# Screening crystals of space group Pm that contain germanium for a crystal with a given Debye temperature

Using PET-OMat-S in UPET, we calculate the Debye temperature of 12 crystals of space group Pm that contain germanium one by one until a value of 382.66 K, within 8.00 K, turns up.

We start from the volume per atom of each candidate, known from earlier calculations:

```
candidate      volume per atom (Å³)
TiNiW2Ge8                      16.3
HfTi7Si7Ge                     15.4
Co2PdPtGe4                     15.1
Pd3Pt2IrGe3                    15.6
Pd2Ru2Si3Ge                    14.7
TiPt7Si5Ge3                    16.0
CoNi2Si2Ge                     12.0
Sr4Ca4Ge3Sn                    32.1
V2Pd2Si3Ge                     14.9
PdPt3Si3Ge                     15.6
CoNi2PdSi2Ge2                  13.5
Ni2PtRuSi2Ge2                  14.2
```

Among crystals of space group Pm that contain germanium, a larger volume per atom has mostly gone with a lower Debye temperature in earlier results, and this guides which candidate we try.

The calculation for Ni2PtRuSi2Ge2, our first candidate, gives a Debye temperature of 344.12 K. Because the result is too low, CoNi2Si2Ge is calculated next. Its volume per atom of 12.0 Å³ is smaller, and it yields 430.19 K. A linear estimate based on the last two results gives a volume per atom of about 13.2 Å³. The closest remaining candidate, CoNi2PdSi2Ge2 with 13.5 Å³, gives 395.95 K. The search ends here without a match. Going by the results so far and the rule that guided the search, the crystal we want should have a volume per atom between 13.5 Å³ and 14.2 Å³, but none of the untried candidates falls in that range. The closest result came from CoNi2PdSi2Ge2, at 395.95 K.